# Setting the biaxial strain in the (001) plane to match a wanted mean nearest-neighbour distance for CeO2 (fluorite)

This search looks for the biaxial strain in the (001) plane that brings the mean nearest-neighbour distance of CeO2 (fluorite) to 2.381 Å within 0.002 Å, using SevenNet 0.13.0 with SevenNet-0. Calculations are possible at -2, -1, 0, +1 and +2 %, and at no other settings.

We start at 0 % and get 2.366 Å. The result so far is too low. Since stretching a crystal usually moves its atoms apart, the next run moves to +2 %, which gives 2.388 Å.

Going by a straight line through the two latest results, the target should be at roughly +1.4 %. So we take +1 %, the nearest available, and obtain 2.377 Å. The search ends without a match. The target 2.381 Å lies between the results for +1 % and +2 %, which are neighbouring settings, but neither result is within the tolerance. The closest is +1 %, with 2.377 Å. A straight line between the two results reaches the target at about +1.4 %.